## Selection of a crystal of prescribed band gap from films that contain nitrogen

Objective: one of 12 films that contain nitrogen with a band gap of 3.59 eV, to within 0.09 eV. Method: PBEsol in VASP, one candidate per run.

From earlier calculations, the candidates have the following mean nearest-neighbour distances:

<table>
<tr><th>candidate</th><th>crystal structure</th><th>film</th><th>mean nearest-neighbour distance (Å)</th></tr>
<tr><td>NaNO2(010)</td><td>Imm2</td><td>10.8 Å</td><td>1.54</td></tr>
<tr><td>TaNO(100)</td><td>C2/m</td><td>12.4 Å</td><td>1.93</td></tr>
<tr><td>B3P2N(100)</td><td>Imm2</td><td>9.0 Å</td><td>1.66</td></tr>
<tr><td>Li2CN2(100)</td><td>I4/mmm</td><td>3.7 Å</td><td>1.53</td></tr>
<tr><td>TiMoN2O2(001)</td><td>C2/m</td><td>6.3 Å</td><td>1.83</td></tr>
<tr><td>CdSiN2(11-20)</td><td>R3m</td><td>4.7 Å</td><td>1.81</td></tr>
<tr><td>Sc2GaN3(010)</td><td>Immm</td><td>6.7 Å</td><td>2.16</td></tr>
<tr><td>HfTi4N5(010)</td><td>Immm</td><td>4.3 Å</td><td>2.06</td></tr>
<tr><td>Zr2HfCN2(010)</td><td>Imm2</td><td>4.6 Å</td><td>2.20</td></tr>
<tr><td>Sc4InN5(010)</td><td>Immm</td><td>6.8 Å</td><td>2.20</td></tr>
<tr><td>WMoN2(11-20)</td><td>P-6m2</td><td>4.3 Å</td><td>2.07</td></tr>
<tr><td>Nb3MoCN2(100)</td><td>I4mm</td><td>6.5 Å</td><td>2.08</td></tr>
</table>

Earlier results for films that contain nitrogen show that a larger mean nearest-neighbour distance mostly accompanies a smaller band gap. This trend guides the choice of candidates. The search starts with WMoN2(11-20): 0.00 eV. The last value lies below the target. Moving to a smaller mean nearest-neighbour distance, Li2CN2(100) (1.53 Å) is calculated, and 3.62 eV is obtained. This is the crystal that was sought, and the search ends.